# Adjustment of pressure to a target density in MgO (P6_3/mmc)

The question is at which pressure the density of MgO (P6_3/mmc) reaches 3.12 g/cm³, within 0.01 g/cm³. It is answered by calculations with rigid-ion Morse in LAMMPS 22 Jul 2025. At settings other than 0, 4, 8, 12 and 16 GPa, no runs could be done.

The search begins at 0 GPa, where the result is 2.96 g/cm³. The current result is too low, and pressure raises the density. This fixes the side on which the next setting is chosen. At 8 GPa the calculation gives 3.12 g/cm³. The result therefore agrees with the target of 3.12 g/cm³ within the tolerance, and no further run is needed.